**Search over the biaxial strain in the (10-10) plane for a target strain normal to the plane of GaInCu2O4 (P-3m1)**

We searched for the biaxial strain in the (10-10) plane that brought the strain normal to the plane of GaInCu2O4 (P-3m1) to 1.1 %, within 0.2 %, using PET-MAD-S 1.6 calculations performed with UPET. The grid of settings comprised -2, -1, +1 and +2 % only.

The first run, at +1 %, gave -1.0 %. The run so far had given a value that was too low. The next setting, -2 %, was taken on the side indicated because a crystal that is stretched in a plane usually gets thinner across it. It yielded 2.2 %. A straight line through the last two runs reached the target at about -1.0 %. The nearest available setting was -1 %, which gave 1.1 %. This was within the tolerance, and the search ended.